Target: a minimum direct gap of 4.1 eV within 0.2 eV, among 10 crystals with the zinc-blende structure. Each candidate is calculated in turn with r2SCAN in the unnamed code.

Earlier calculations give the shortest interatomic distance of each candidate:

\begin{tabular}{lr}
\hline
candidate & shortest distance (Å) \\
\hline
ZnSe & 2.45 \\
CaO & 2.26 \\
InSb & 2.84 \\
SiC & 1.89 \\
PbTe & 3.15 \\
BiB & 2.38 \\
BAs & 2.07 \\
CuI & 2.61 \\
GaAs & 2.45 \\
BN & 1.56 \\
\hline
\end{tabular}

Earlier results for crystals with the zinc-blende structure show that a larger shortest interatomic distance mostly goes with a smaller minimum direct gap. This guides the choice of candidates. Starting with InSb: minimum direct gap 0.0 eV. Since the result falls short, the next pick has a smaller shortest interatomic distance: BAs at 2.07 Å, yielding 3.4 eV. The last two results, joined linearly, point to a shortest interatomic distance of about 1.91 Å. Of those left, SiC is closest (1.89 Å). Result 5.0 eV. No match found. The wanted crystal should have a shortest interatomic distance from 1.89 Å to 2.07 Å, and none of the remaining candidates lies there. The nearest result was that of BAs, 3.4 eV.